# A worked example: the strain normal to the plane of AlGa4InSb6 (Cm) as a function of the biaxial strain in the (001) plane

Using PBE in VASP, we will search for the biaxial strain in the (001) plane at which the strain normal to the plane of AlGa4InSb6 (Cm) comes to 2.43 %, allowing a deviation of 0.20 %. Before you choose, check which settings are available. The calculations exist only for -3, -1.5, +1.5 and +3 %.

Our first try is at +1.5 %, and it gives −1.10 %. So far the value is too low. Since a crystal that is stretched in a plane usually gets thinner across it, the next setting should lie on the side this points to, so we try −1.5 %. It gives 1.13 %. From the last two runs, a linear estimate puts the target at roughly −3.2 %. We take −3 %, the nearest available setting, and obtain 2.30 %. Here the result matches the target of 2.43 % within the tolerance, and the search ends.